Goal: among 14 crystals that contain hafnium, find one whose effective electron mass is 0.417 mₑ within 0.030 mₑ. Calculations use vdW-DF-cx in SIESTA, one crystal at a time. All crystal structures had been relaxed with PBE before these calculations.

The table lists the band gap of each candidate from earlier calculations.

| candidate | band gap (eV) |
|---|---|
| Zr3HfS8 (P-4m2) | 0.78 |
| HfGe3O8 (Immm) | 1.13 |
| Sr2CaHf2O7 (I4mm) | 3.52 |
| Zr3HfO8 (P-4m2) | 4.04 |
| Zr3HfSe8 (P-4m2) | 0.41 |
| Zr3HfO8 (Pmm2) | 4.03 |
| BaCaHf2O6 (P4/mmm) | 3.52 |
| ZrHfSiO6 (P3m1) | 2.38 |
| ZrHfPb2O6 (Pmm2) | 2.62 |
| HfSnPb2O6 (Pmm2) | 2.02 |
| Hf3TiS8 (P-4m2) | 0.33 |
| CaSc2HfO6 (R32) | 2.94 |
| HfTiCd2O6 (I4/m) | 1.41 |
| HfTiPb2O6 (P4/mmm) | 1.69 |

In crystals that contain hafnium, a larger effective electron mass mostly goes with a larger band gap, according to earlier results. This guides the search. We calculate Zr3HfO8 (P-4m2) first and get 0.853 mₑ. Too high. Next is ZrHfSiO6, whose band gap is smaller, at 2.38 eV. The result is 1.514 mₑ. ZrHfSiO6 goes the wrong way, against the rule of thumb. The band gap alone does not decide the result. Since the result is too high, the next candidate has a smaller band gap: Hf3TiS8, at 0.33 eV, giving 0.176 mₑ. Fitting a straight line to the last two results points to about 0.70 eV in band gap. Among those left, Zr3HfS8 is nearest with 0.78 eV. Its result is 0.176 mₑ. This is too low, so we pick a crystal with a larger band gap: HfTiCd2O6, at 1.41 eV. It gives 0.289 mₑ. The linear estimate is a band gap of about 2.12 eV. The closest remaining candidate is HfSnPb2O6, at 2.02 eV, which gives 0.422 mₑ. This crystal is the one we were looking for.